# Finding the biaxial strain in the (001) plane at which Rb3Ge3I6Br2Cl (Cm) reaches a chosen in-plane stress

Using GPAW and PBEsol, we look for the biaxial strain in the (001) plane at which the calculated in-plane stress of Rb3Ge3I6Br2Cl (Cm) equals 0.32 GPa, allowing a deviation of 0.04 GPa. Only -1.5, -0.75, +0.75 and +1.5 % are available as settings for the runs, and any answer must be chosen from among them.

We begin with a run at −0.75 %, which gives −0.19 GPa.

Our current result is too low, and we know that more stretching needs more tensile stress. This tells us which side of the range to search, and the next run, with +1.5 %, gives 0.32 GPa.

That is close enough to the target of 0.32 GPa, and the search stops after two runs.